A target substitution energy among mercury-doped crystals

Which of 13 mercury-doped crystals has a substitution energy of 2.6 eV, within 0.2 eV? We calculate the substitution energy for one candidate at a time, with MACE-MPA-0 in MACE. We already know the distance to the site's neighbours of every candidate from earlier calculations. Here they are.

<table>
<tr><th>candidate</th><th>crystal structure</th><th>defect</th><th>mean distance to neighbours (Å)</th></tr>
<tr><td>Mg2Al5</td><td>I4/mmm</td><td>Hg-doped, cell of 35 atoms</td><td>3.0072</td></tr>
<tr><td>Sc2GeTe4</td><td>–</td><td>Hg-doped, sheet, cell of 28 atoms</td><td>3.3913</td></tr>
<tr><td>Ga2InCuO4</td><td>P-6m2</td><td>Hg-doped, cell of 32 atoms</td><td>2.2946</td></tr>
<tr><td>Li2AlPd</td><td>F-43m</td><td>Hg-doped, cell of 32 atoms</td><td>2.7512</td></tr>
<tr><td>AlGa2In3N6</td><td>Cm</td><td>Hg-doped, cell of 36 atoms</td><td>2.2910</td></tr>
<tr><td>AlInBAs3</td><td>P3m1</td><td>Hg-doped, cell of 24 atoms</td><td>2.5968</td></tr>
<tr><td>InTlTe2</td><td>I4/mcm</td><td>Hg-doped, cell of 32 atoms</td><td>3.6629</td></tr>
<tr><td>GaAs</td><td>zinc blende</td><td>Hg-doped, cell of 32 atoms</td><td>2.6231</td></tr>
<tr><td>AlGaIn2O6</td><td>P-6m2</td><td>Hg-doped, cell of 30 atoms</td><td>2.3608</td></tr>
<tr><td>LuCu2O4</td><td>I4_1/a</td><td>Hg-doped, cell of 28 atoms</td><td>2.2371</td></tr>
<tr><td>La2AlGaO6</td><td>R-3</td><td>Hg-doped, cell of 40 atoms</td><td>2.2540</td></tr>
<tr><td>BeAuSb</td><td>P6_3mc</td><td>Hg-doped, cell of 24 atoms</td><td>2.7525</td></tr>
<tr><td>LaInCu2O4</td><td>C2/m</td><td>Hg-doped, cell of 32 atoms</td><td>2.5938</td></tr>
</table>

The choice follows a trend from earlier results for mercury-doped crystals: a larger distance to the site's neighbours mostly comes with a lower substitution energy. First we calculate Hg-doped Sc2GeTe4. We get 2.3 eV. This is too low. So we pick a crystal with a smaller distance to the site's neighbours: Hg-doped Mg2Al5, with 3.0072 Å. It gives 0.1 eV. Hg-doped Mg2Al5 breaks the rule of thumb. Its result moves away from the target. The distance to the site's neighbours alone does not decide. We continue. We need a higher value, so we move to a smaller distance to the site's neighbours. Hg-doped AlGaIn2O6 has 2.3608 Å and gives 4.2 eV. A straight line through the two latest results points to a distance to the site's neighbours near 2.6131 Å. The remaining candidate closest to this is Hg-doped GaAs (2.6231 Å). The calculation yields 1.2 eV. Fit a straight line to the last two results. The target sits at a distance to the site's neighbours of about 2.5007 Å. Hg-doped LaInCu2O4, with 2.5938 Å, is the best match left and yields 2.6 eV. So this crystal is the one we want. The search ends.